**Target lattice parameter c for LiGaO2 (Pna2_1): search over the share of O replaced by S**

Sought is the share of O replaced by S at which LiGaO2 (Pna2_1) has a lattice parameter c of 5.409 Å (within 0.060 Å). Calculations with PBEsol in CP2K are used for this. The runs are restricted to 0, 25, 75 and 100 %.

At 75 %, a value of 5.846 Å is found in the first run. The value is too high. Since the direction is not yet known, 100 % is tried next, and 6.228 Å is obtained. From a straight line through the last two results, the target is expected near 46 %. The run is made at 25 % and gives 5.404 Å. The result lies close enough to the target, and no further runs are needed. In total, three runs were made.